The question is which strain along [100] under uniaxial stress brings the volume per atom of Si5Sn3 (Cmm2) to 25.918 Å³, within 0.030 Å³. Calculations with PET-OMat-S in UPET 0.3.1 answer it. The available settings are -2, -1, 0, +1 and +2 %. No others can be run.

First setting: 0 %. Result: 25.666 Å³. The value so far is too low. It is known that stretching a crystal usually gives it more volume. This points to +2 %. The run there gave 25.916 Å³. This is within the tolerance. The search ends.